Exercise: at which pressure does the lattice parameter a of W2N3 (P6_3/mmc) reach 2.884 Å, within 0.001 Å? We answer this with calculations using r2SCAN+D3(BJ) in the unnamed code. A calculation is possible at 0, 1.5, 3, 4.5 and 6 GPa, but at no other setting.

The first run is at 4.5 GPa. It gives 2.876 Å. The value so far is too low. We know that pressure usually shortens the lattice parameters. So the next setting is 3 GPa, on the side this points to. It gives 2.880 Å. The last two runs define a straight line. On it, the target lies at roughly 1.5 GPa. The closest setting we can use is 1.5 GPa, which gives 2.884 Å. That is within the tolerance, and no further run is needed.